Biaxial strain in the (100) plane required for a target strain normal to the plane in Al2Cu2SbPCl2 (C2)

Sought: the biaxial strain in the (100) plane that gives Al2Cu2SbPCl2 (C2) a strain normal to the plane of -1.78 % ± 0.20 %. Method: PBE. Program: VASP. Calculations are available only at -1.6, -0.8, +0.8 and +1.6 %.

Run 1: +0.8 %, result -0.85 %.

The result is too high. The next setting, +1.6 %, was taken on the side indicated by the fact that a crystal that is stretched in a plane usually gets thinner across it. It gave -1.70 %. This satisfies the tolerance for the target value -1.78 %, and the search ends after two runs.